### Finding the thickness of a hydrogen-capped film with (11-20) faces at which Ge (P6_3/mmc) reaches a target minimum direct gap

Calculations with PBEsol in GPAW 26.7.0 are used to find the thickness of a hydrogen-capped film with (11-20) faces at which the minimum direct gap of Ge (P6_3/mmc) equals 1.21 eV to within 0.09 eV. Within this work, runs are possible at 4, 6, 8 and 10 Å and at no other settings.

A first run is made at 6 Å and gives 2.24 eV. The value is too high. Which way to move is not yet known from one run, so 8 Å is tried next and gives 1.62 eV. Still short of the target after a step in the right direction, the search goes on to 10 Å. The result is 1.22 eV. With this value inside the tolerance, the search is complete after three runs.